# Screening crystals of space group Aem2 that contain tellurium for a given Young's modulus

We search 8 crystals of space group Aem2 that contain tellurium for a Young's modulus of 31.70 GPa, allowing 0.50 GPa. The Young's modulus of each candidate is computed separately with PET-OMat-S in UPET. For each candidate, the formation energy is known from earlier calculations and is shown below.

```
candidate      formation energy (eV/atom)
MgCdHg2Te3S                        -0.422
Ag2HgGeTe3Se                       -0.135
CdAg2SiTe4                         -0.127
CdAg2SnTe2Se2                      -0.230
MgZnCd2Te4                         -0.564
LiGaTeS                            -0.770
Zn4TeSe2S                          -0.653
GaInAg2Te4                         -0.265
```

Candidates are chosen using a trend seen in earlier results for crystals of space group Aem2 that contain tellurium. Those with a higher formation energy mostly show a lower Young's modulus.

First, Ag2HgGeTe3Se: the result is 34.90 GPa. This is too high, so the next candidate has a higher formation energy: CdAg2SiTe4, with -0.127 eV/atom. It gives 31.67 GPa. This is within the tolerance, so this crystal is the one sought.